Calculations with VASP, using PBE, are employed to determine the strain along [001] under uniaxial stress at which the transverse strain of Ca2Mg4Bi3As (Cm) equals 0.67 % to within 0.06 %. Calculations are, however, available only at -2.4, -1.2, +1.2 and +2.4 %, so the answer must be drawn from these settings alone.

We begin at +2.4 %, which gives −0.60 %. It is known that a crystal that is stretched in one direction usually shrinks across it. As the result obtained so far is too low, the search moves accordingly to +1.2 %, where the value is −0.31 %. Taking the last two results to lie on a straight line gives an estimate of about −2.9 %, and the run is made at the nearest available setting, −2.4 %. It gives 0.66 %. With 0.66 % at −2.4 %, the target of 0.67 % is met, after three runs.

The table that follows sets out all of these runs in the sequence in which they were performed.

| strain (%) | transverse strain (%) |
|---|---|
| 2.4 | −0.60 |
| 1.2 | −0.31 |
| −2.4 | 0.66 |